We sought to identify which of 9 crystals of space group P6_3/mmc has a Young's modulus of 18.05 GPa, to within 4.00 GPa, by calculating the Young's modulus of one candidate at a time with PBE in SIESTA.

Values of mean nearest-neighbour distance for each candidate, taken from earlier calculations, are listed below.

```json
[
  {"candidate": "Al", "mean nearest-neighbour distance (Å)": 2.844},
  {"candidate": "Na2S", "mean nearest-neighbour distance (Å)": 2.858},
  {"candidate": "Na2Se", "mean nearest-neighbour distance (Å)": 2.982},
  {"candidate": "CsLiS", "mean nearest-neighbour distance (Å)": 2.876},
  {"candidate": "MgO", "mean nearest-neighbour distance (Å)": 2.048},
  {"candidate": "NbP", "mean nearest-neighbour distance (Å)": 2.455},
  {"candidate": "Mg", "mean nearest-neighbour distance (Å)": 3.175},
  {"candidate": "Na2Te", "mean nearest-neighbour distance (Å)": 3.192},
  {"candidate": "NaLiS", "mean nearest-neighbour distance (Å)": 2.599}
]
```

For crystals of space group P6_3/mmc, previous calculations indicate that those with a larger mean nearest-neighbour distance mostly have a lower Young's modulus, and the next candidate was chosen on this basis.

1. For the first candidate, Na2S, the calculation gave 30.11 GPa.
2. With the result above the target, the search moved to Na2Se, whose mean nearest-neighbour distance is larger at 2.982 Å, and obtained 17.91 GPa.

This crystal thus satisfies the target of 18.05 GPa and concludes the search.